**Search for a target volume per atom among crystals of four elements**

This section searches 12 crystals of four elements for one whose volume per atom is 21.893 Å³, within 0.800 Å³. Each candidate is calculated separately with r2SCAN in GPAW.

For each candidate, the mean atomic mass is known in advance. The values are:

```
candidate	mean atomic mass (u)
SrZrAl2O6 (P4/mmm)	32.88
Si2GeSnO8 (Cmm2)	31.29
MgSnSeS (Pmm2)	63.51
AlAgPtRh (Pmmm)	108.21
CsNaBeF4 (P6_3)	34.41
Ga3In3Sb5As (Cm)	103.11
HfTi2VSi4 (Pmm2)	54.69
La2YTaO7 (Cmmm)	59.97
TiVW2Se8 (Cmm2)	91.52
CdPtTeSe (P4/mmm)	128.52
GaInBiAs (P-4m2)	117.11
MgHgPb2As4 (I-4)	117.37
```

Earlier results for crystals of four elements show that a higher mean atomic mass mostly goes with a larger volume per atom. This tendency guided the choice of candidates.

1. The search begins with Si2GeSnO8, which gives 9.207 Å³.
2. The result lies below the target, so TiVW2Se8, whose mean atomic mass is higher at 91.52 u, is calculated next. It yields 21.779 Å³.

The calculation for TiVW2Se8 gives 21.779 Å³, within the tolerance of the target. In total, two runs were made.